## Screening crystals that contain yttrium for a given basal-plane product of resistivity and mean free path

The aim is to find, among 12 crystals that contain yttrium, one whose basal-plane product of resistivity and mean free path equals 16.3 ×10⁻¹⁶ Ω m² within 0.5 ×10⁻¹⁶ Ω m². Candidates are calculated one at a time with PBE, using VASP.

Earlier calculations provide the volume per atom of each candidate, listed as follows.

```
candidate  structure  volume per atom (Å³)
YRu2P2        I4/mmm                 15.73
YAs        rock salt                 24.73
YPd2Si2       I4/mmm                 17.21
YAu2          I4/mmm                 21.23
YAg2P2        I4/mmm                 18.75
YNi2P2        I4/mmm                 14.15
YCd2Ge2        P-3m1                 23.71
YNi2B2C       I4/mmm                 10.89
YB2           P6/mmm                 12.08
YAu2P2        I4/mmm                 18.91
YOs2Si2       I4/mmm                 16.88
YGe2Pb2        P-3m1                 28.97
```

Among crystals that contain yttrium, a larger volume per atom mostly goes with a larger basal-plane product of resistivity and mean free path, according to earlier results. The search uses this trend. The first candidate is YAs, with a calculated basal-plane product of resistivity and mean free path of 68.1 ×10⁻¹⁶ Ω m². This is above the target, so a crystal with a smaller volume per atom is next: YNi2B2C, with 10.89 Å³. It gives 9.3 ×10⁻¹⁶ Ω m². The linear estimate from the last two results places the target near a volume per atom of 12.54 Å³. The closest remaining candidate is YB2, at 12.08 Å³, which yields 10.5 ×10⁻¹⁶ Ω m². Linear estimation from the last two results points to a volume per atom of about 17.83 Å³. We take YPd2Si2, whose volume per atom of 17.21 Å³ is the closest available, and obtain 15.1 ×10⁻¹⁶ Ω m². A straight line through the two most recent results meets the target at a volume per atom near 18.55 Å³. The nearest remaining candidate, YAg2P2 with 18.75 Å³, gives 18.0 ×10⁻¹⁶ Ω m². The results indicate that the wanted crystal should have a volume per atom between 17.21 Å³ and 18.75 Å³, in line with the rule used to select candidates. None of the candidates not yet computed lies in this range. The closest value obtained was 15.1 ×10⁻¹⁶ Ω m², for YPd2Si2, with 16.3 ×10⁻¹⁶ Ω m² as the target. The search comprised five runs in total.